Task: among 13 crystals of space group Pmmm, find one whose mean nearest-neighbour distance is 2.254 Å, within 0.030 Å. The mean nearest-neighbour distance comes from PBE calculations in VASP 6.6.1, done one at a time.

The known mean atomic masses of the candidates are listed below.

```
candidate   mean atomic mass (u)
HfTa3C4                     96.2
Al3NiRu2                    57.0
SiGePb2O8                   53.6
Si3GeO8                     23.7
Mn2Fe3Ni7                   57.4
AlAuPt10P2                 159.8
Ni3Pd                       70.6
TaCoIrRu                   133.3
MgAl3B8                     16.0
Hf2SiGeO8                   48.8
Mn6NiPt5                   113.6
CdSb                       117.1
BaSrMnCoO5                  46.5
```

The search relies on a trend seen in earlier results for crystals of space group Pmmm. Those with a higher mean atomic mass mostly have a larger mean nearest-neighbour distance. First comes TaCoIrRu, with a mean nearest-neighbour distance of 2.694 Å. Too high. The search moves to a lower mean atomic mass and takes HfTa3C4 (96.2 u). Its result is 2.245 Å. That matches the target of 2.254 Å, so this is the crystal sought. The search stops here.